The aim here is to find the biaxial strain in the (010) plane at which ZrTi3O8 (Cm) attains a density of 4.048 g/cm³, to within 0.020 g/cm³. The answer comes from calculations with rigid-ion Morse, run in LAMMPS. Within this study, a crystal can be computed at -3, -1.5, 0, +1.5 and +3 % only.

The search begins at 0 %, where the result is 4.116 g/cm³.

It is well established that stretching a crystal usually lowers its density. As the current result was too high, the setting +3 % was the sensible next choice, and it returned 3.968 g/cm³.

On a linear estimate from the last two runs, the target lies near +1.4 %. The nearest setting on offer is +1.5 %, with a result of 4.038 g/cm³.

The value is acceptably close to 4.048 g/cm³, and no further runs are required.